Here we go through 9 crystals of space group C2 that contain phosphorus, calculating the Young's modulus of one at a time with PET-OMat-S+D3(BJ) in UPET, until one reaches 55 GPa within 2 GPa. The table below lists the formation energy of each candidate, taken from earlier calculations.

| candidate | formation energy (eV/atom) |
|---|---|
| Hf3Si3P8 | -0.36 |
| Cd2AsP3 | -0.04 |
| Ga2In3P5 | -0.27 |
| AlGa2In2P5 | -0.34 |
| Cd2As3P | 0.00 |
| TaNbP2 | -1.04 |
| Cd2Sn2AsP3 | -0.07 |
| Cd2Ge2AsP3 | -0.06 |
| In5As3P2 | -0.17 |

In earlier results for crystals of space group C2 that contain phosphorus, a higher formation energy usually came with a lower Young's modulus. The search makes use of this.

1. The search begins with Hf3Si3P8. Its calculated Young's modulus is 95 GPa.
2. Too high, so we pick a higher formation energy. For In5As3P2, with -0.17 eV/atom, we get 72 GPa.
3. A linear estimate from the last two results places the target near a formation energy of -0.03 eV/atom. The closest remaining candidate is Cd2AsP3, with -0.04 eV/atom. It gives 56 GPa.

This is the crystal we were after, which ends the search after three runs.